This search looks for a crystal with a mean nearest-neighbour distance of 2.8859 Å, within 0.0400 Å, among 10 crystals that contain calcium. The mean nearest-neighbour distance is calculated with MACE-MPA-0 in MACE, one candidate at a time. The table below gives the known mean atomic mass of each candidate.

| candidate | mean atomic mass (u) |
|---|---|
| Ca3SnSe4 (Pmmm) | 69.35 |
| Ca2AsH (P4/mmm) | 39.02 |
| CaTl3 (Cu3Au type) | 163.30 |
| Sr2CaTe3 (P-3m1) | 99.69 |
| BaSr2CaZr4O12 (Imm2) | 45.48 |
| CaPt3O4 (Pm-3n) | 86.16 |
| Ca4Se3O (Pm-3m) | 51.65 |
| CaZrAs2 (R-3m) | 70.29 |
| Ca3Cu2Cl2O4 (I4/mmm) | 34.75 |
| Ca2MgGe2Pb (I-4) | 76.15 |

Among crystals that contain calcium, a higher mean atomic mass mostly goes with a larger mean nearest-neighbour distance. The search uses this to choose the next candidate.

The first candidate is BaSr2CaZr4O12. Its mean nearest-neighbour distance comes out as 2.1723 Å. This result is too low. The next candidate therefore has a higher mean atomic mass. It is Sr2CaTe3, with a mean atomic mass of 99.69 u. Its result is 3.2888 Å. From the two latest results, a linear estimate puts the target at a mean atomic mass of 80.13 u. The next candidate is Ca2MgGe2Pb, whose mean atomic mass is 76.15 u. The calculation gives 2.9891 Å. A straight line through the last two results puts the target at a mean atomic mass of about 68.04 u. Among the remaining candidates, Ca3SnSe4 comes nearest, at 69.35 u. It gives 2.9831 Å. Since the value is too high, the next crystal needs a lower mean atomic mass. Ca4Se3O has a mean atomic mass of 51.65 u. Its calculated value is 2.8809 Å. This crystal meets the tolerance. The search among candidates is complete.